## Finding the strain along [0001] under uniaxial stress that gives NaScO2 (R-3m) a set transverse strain

Using PBE in GPAW, we searched for the strain along [0001] under uniaxial stress giving a transverse strain of 0.14 % for NaScO2 (R-3m), to within 0.03 %. Only the settings -2.4, -1.2, +1.2 and +2.4 % were accessible to the calculations.

Starting at -2.4 %, we obtained 0.30 %. Because a crystal that is stretched in one direction usually shrinks across it, and the value so far was too high, we moved to -1.2 %. It gave 0.14 %. This met the target of 0.14 % within the tolerance after two runs in total.